Screening crystals of space group I4mm for a target elastic constant C44

This search looks for an elastic constant C44 of 163.6 GPa, within 6.0 GPa, among 17 crystals of space group I4mm. Each candidate is calculated in turn, using PET-OMat-S in UPET.

The following table gives the known volume per atom of the candidates. All values are from earlier calculations.

| candidate | volume per atom (Å³) |
|---|---|
| Fe2Co3Ni2 | 11.08 |
| HfW2Si3Ge3 | 15.31 |
| Ti2VCN2 | 9.51 |
| ScAlGaN3 | 10.05 |
| MnFeNi | 11.32 |
| NiCu3Ru | 12.07 |
| VWSi | 14.07 |
| BaAl3Cu | 22.20 |
| HfTiCrN3 | 10.23 |
| LaGa3Rh | 20.21 |
| AlCoCu | 11.94 |
| CoNiIrSi6 | 13.87 |
| Al3IrW | 14.72 |
| Ti7C3N4 | 9.86 |
| Ti2V2Si4As3P | 14.94 |
| YCdPt | 21.49 |
| CaZn3Ga | 19.48 |

In earlier results for crystals of space group I4mm, the volume per atom and the elastic constant C44 mostly move in opposite directions. A larger volume per atom points to a lower elastic constant C44. This guides the search.

We start with LaGa3Rh. It gives 27.9 GPa. This falls short. The next candidate, Ti7C3N4, has a smaller volume per atom of 9.86 Å³. Its result is 163.8 GPa. This crystal is the match. The search took two runs.